### Finding the right biaxial strain in the (001) plane for the minimum direct gap of CdTe (zinc blende)

At what biaxial strain in the (001) plane does the minimum direct gap of CdTe (zinc blende) reach 1.40 eV, within 0.01 eV? Calculations with GLLB-SC in GPAW answer the question. The crystal structures were relaxed beforehand with PBEsol. Runs were possible at a fixed set of values, namely 0, +0.5, +1 and +1.5 %.

We start at 0 %. The result is 1.45 eV.

The first run sat at one end of the range of settings, and its result came out too high. That leaves settings on one side only. The next run, at +1 %, gives 1.36 eV.

Drawing a straight line through the last two results points to about +0.56 %. The closest setting we can use is +0.5 %. It gives 1.40 eV.

This meets the target closely enough, and the search ends.